Among 14 crystals of space group I-4, which one has a minimum direct gap of 2.18 eV, within 0.10 eV? To answer this, we calculate the minimum direct gap with PBEsol in ABINIT 10.8.3, one candidate after another. We begin with known results. Earlier calculations provide the formation energy of each candidate, as listed below.

| candidate | formation energy (eV/atom) |
|---|---|
| AlAg2BS4 | −0.5285 |
| HfGe2SnO8 | −2.1571 |
| ScSbO4 | −2.0302 |
| Ga2CdTe4 | −0.3270 |
| Na2HgI4 | −0.9779 |
| LiSiBO4 | −2.6585 |
| LiSiBSe4 | −0.4976 |
| LiSiBS4 | −0.7754 |
| Si4PbC5 | 0.1212 |
| Al2CuAgSe4 | −0.5760 |
| Zn5Te4Se | −0.4414 |
| ZnGa2Te4 | −0.3304 |
| HfSi4C5 | −0.1456 |
| Li3TlH8N4 | −0.4312 |

The choice is guided by a trend. For crystals of space group I-4, those with a higher formation energy mostly show a smaller minimum direct gap.

We begin with HfGe2SnO8. The result is 2.41 eV. Too high. We move to a higher formation energy and select ScSbO4, with −2.0302 eV/atom. There the value is 3.65 eV. This result for ScSbO4 runs against the rule of thumb. Other factors besides the formation energy play a part. The search proceeds. Since the result exceeds the target, the next candidate is Na2HgI4, with a higher formation energy of −0.9779 eV/atom. Its result is 2.21 eV. The result matches the target of 2.18 eV. This crystal is the one sought.